# Finding the biaxial strain in the (001) plane that gives Hf2SiSnO8 (I-4m2) the wanted density

Here we search for the biaxial strain in the (001) plane that gives Hf2SiSnO8 (I-4m2) a density of 7.425 g/cm³, within 0.010 g/cm³. Each run is a calculation with r2SCAN in GPAW 26.7.0. Only the settings -1, 0, +1 and +2 % can be used for the runs, so we have to pick from this list.

Our first run is at 0 %. It gives 7.320 g/cm³. Our result is too low, so we need to move the setting. We know that stretching a crystal usually lowers its density. That points us to -1 %, which gives 7.418 g/cm³. Good, that lies within the tolerance of the target value. The search ends here.